### The pressure at which ZnHgS2 (P6_3mc) attains a specified mean nearest-neighbour distance

The mean nearest-neighbour distance of ZnHgS2 (P6_3mc) is to be brought to 2.3638 Å, within 0.0030 Å, by adjusting the pressure. All runs use PBE in Quantum ESPRESSO. Results can be obtained at 0, 1.5, 3 and 4.5 GPa. Intermediate or additional settings are not available.

A first calculation is made at 0 GPa, with the result 2.4179 Å. At this stage the result is too high. It is known that pressure usually brings the atoms closer together. The search therefore moves to 1.5 GPa, where the value is 2.3981 Å.

On a linear estimate from the last two runs, about 4.1 GPa is required. The run at 4.5 GPa, closest to this, gives 2.3638 Å. This lies within the tolerance, and the search ends here.